Here we ask which of 11 crystals that contain zinc comes within 0.10 eV of a band gap of 0.68 eV. Calculations with LDA in SIESTA 5.4.2 are run for one candidate after another. The structures used here come from an earlier relaxation with r2SCAN. For every candidate, the mean atomic mass is known in advance and listed below.

```
candidate    structure  mean atomic mass (u)
ZnPtO2            R-3m                  73.1
ZnCu2GeS4         Ama2                  49.2
Zn5PbTe6          P3m1                 108.3
Zn6Se5S             Cm                  68.3
Na2ZnSiO4       C222_1                  25.4
ZnSn2Pb3Se6       P4mm                 116.5
SrCa3Zn2N4        Amm2                  39.5
Mg3Zn2O5          C2/m                  28.4
Zn7HgTe8            Pm                 104.9
MgZnO2        I4_1/amd                  30.4
Cu2ZnSnS4         Ama2                  54.9
```

Earlier results for crystals that contain zinc show that those with a higher mean atomic mass mostly have a smaller band gap. We use this to guide the choice among the candidates.

Our first calculation is for Na2ZnSiO4, with a result of 3.22 eV. Too high. The next candidate should have a higher mean atomic mass, so we pick Zn5PbTe6, with 108.3 u, and get 0.53 eV. Joining the last two results with a straight line points to a mean atomic mass of about 103.7 u. Among the remaining crystals, Zn7HgTe8 is closest with 104.9 u. It yields 0.73 eV. This is the crystal that meets the target, found after three runs.